Matching a desired Fermi velocity within a set of crystals that contain rhodium

We wish to identify which of 11 crystals that contain rhodium comes within 0.04 ×10⁵ m/s of a Fermi velocity of 3.49 ×10⁵ m/s. Each candidate is calculated separately in SIESTA with vdW-DF-cx. These calculations start from crystal structures that had been relaxed with PBEsol. Before we begin, we collect the known values of mean atomic mass for all candidates in a table.

```
candidate,structure,mean atomic mass (u)
CoRh,WC type,80.92
CoRh,C2/m,80.92
RhIr2Mo,P3m1,145.82
CoRh,CsCl type,80.92
Co2RhRu,P3m1,80.46
Co2RhIr,P3m1,103.25
Ni2RhMo,P3m1,79.06
Co2RhMo,P3m1,79.18
Co2NiRh,P3m1,69.87
CoRh,R-3m,80.92
Co3Rh,R-3m,69.93
```

Among crystals that contain rhodium, a higher mean atomic mass has mostly gone together with a higher Fermi velocity in earlier results. This helps us decide which candidate to try next.

Our starting candidate is CoRh (CsCl type), whose Fermi velocity is found to be 2.77 ×10⁵ m/s. The result falls short of the target. Following the rule of thumb, we move to a higher mean atomic mass and calculate Co2RhIr, whose mean atomic mass is 103.25 u. The result is 3.51 ×10⁵ m/s. Since the value lies within the tolerance, this is the crystal we set out to find. In total the search required two runs.